### Share of P replaced by As required for a target refractive index at 589 nm in MgP4 (P2_1/c)

For MgP4 (P2_1/c), the share of P replaced by As is sought at which the refractive index at 589 nm equals 3.5 to within 0.1. The runs are done with HSE06 in VASP. Runs are available only at 0, 12.5, 50, 75 and 100 %.

The run at 75 % comes first and gives 3.7.

With the result too high and only one run so far, a second is made at 100 %: 3.8.

By a straight line through the two latest values, the target lies at about 25 %. At 12.5 %, the nearest setting, the result is 3.3.

A linear estimate points to roughly 48 %, so the next run is at the nearest setting, 50 %. It gives 3.5.

The value is close enough to the target, so no further run is needed. The search took four runs.